Tuning the lattice parameter a of Nb (bcc) through the pressure

In this section I look for the pressure that brings the lattice parameter a of Nb (bcc) to 3.237 Å, within 0.002 Å, with calculations done in VASP 6.6.1 at the PBEsol level. Only the settings 0, 2, 4, 6 and 8 GPa were available for the runs.

Starting at 0 GPa, the calculation returns 3.271 Å.

It is known that pressure usually shortens the lattice parameters. As the current value was too high, this pointed towards 2 GPa, and that run returned 3.259 Å.

A straight line through the last two runs reaches the target at about 5.7 GPa, so the next run was made at the nearest available setting, 6 GPa, which gives 3.238 Å.

This is close enough to the target of 3.237 Å, so the search ended after three runs.